Tuning the birefringence of CdAs2O6 (P-31m) by biaxial strain in the (0001) plane

Goal: find the biaxial strain in the (0001) plane at which CdAs2O6 (P-31m) has a birefringence of -0.184, within 0.002. We use PBEsol calculations in VASP 6.6.1. Values are available at -1.5, -0.75, 0, +0.75 and +1.5 %. Other settings have no entries.

First run: at 0 %, -0.161. This is too high. One run does not show which way to go, so a second run is made at −0.75 %. It gives -0.150.

A linear estimate from the last two runs gives about +1.57 %. We run at the nearest setting, +1.5 %, and get -0.183. This is close enough to -0.184. The search is complete.

The table below lists all runs described above, in the order they were made.

```
strain (%),"birefringence, extraordinary less ordinary index"
0,-0.161
-0.75,-0.150
1.5,-0.183
```